The question here is at which pressure the lattice parameter a of HfTiS4 (P-4m2) comes to 4.2086 Å, to within 0.0070 Å. Calculations with PET-MAD-S 1.6 in UPET are used to find it. Keep in mind that runs are possible at 0, 4, 8, 12 and 16 GPa and at no other settings.

A first run at 0 GPa gives a value of 4.2820 Å. The result is too high. Physics helps with the next choice here: pressure usually shortens the lattice parameters. Following this, we move to 8 GPa, which gives 4.2060 Å. That lies close enough to the target of 4.2086 Å, and the search is complete after two runs.